Calculations with PET-OMat-S in UPET were run one candidate at a time to find which of 12 crystals that contain gallium had a volume per atom of 23.35 Å³, within 0.50 Å³.

Before the search, the mean atomic mass of every candidate was already known. The values are listed here.

| candidate | structure | mean atomic mass (u) |
|---|---|---|
| Mg3Zn3Ga4N8 | C2 | 36.67 |
| GaIn3Sb4 | Pm | 112.65 |
| Sc3GaN4 | P-6m2 | 32.58 |
| AlGaSbN | Pmm2 | 58.12 |
| Al4Ga3As7 | R3m | 60.11 |
| YGa9In2N12 | P1 | 46.42 |
| Ga4Sb4As3P5 | Cm | 71.60 |
| Ga2InAs3 | Imm2 | 79.84 |
| Ga3AsP2 | Cm | 57.67 |
| GaPt7 | Fm-3m | 179.41 |
| Ti3Ga2Cu3B | Amm2 | 53.83 |
| AlGa2AsP2 | I-4m2 | 50.55 |

The choice of the next candidate followed earlier results for crystals that contain gallium, in which a higher mean atomic mass was mostly accompanied by a larger volume per atom.

The calculation for the first candidate, Ga4Sb4As3P5, gave 25.22 Å³. The result was above the target, and we moved to a lower mean atomic mass with Al4Ga3As7 (60.11 u), which gave 23.66 Å³. This crystal met the requirement, and no further candidates were checked.